This brief looks for the biaxial strain in the (001) plane at which Ge3SnO8 (C2/m) has an in-plane stress of −2.7 GPa, to within 0.5 GPa. The calculations use rigid-ion Morse and are run with LAMMPS 22 Jul 2025. For reference, the available settings are -1, -0.5, +0.5 and +1 %, and no others.

The first run, at +0.5 %, gives 2.3 GPa.

It is known that more stretching needs more tensile stress. With the current value too high, the next setting to try is −1 %, which yields −4.8 GPa.

A linear estimate based on the two most recent runs points to about −0.56 %. Running at the nearest setting, −0.5 %, gives −2.4 GPa.

With this, the target of −2.7 GPa is reached within the tolerance, and no further runs are needed.

Each run mentioned above is listed here, from first to last.

| strain (%) | in-plane stress (GPa) |
|---|---|
| 0.5 | 2.3 |
| −1 | −4.8 |
| −0.5 | −2.4 |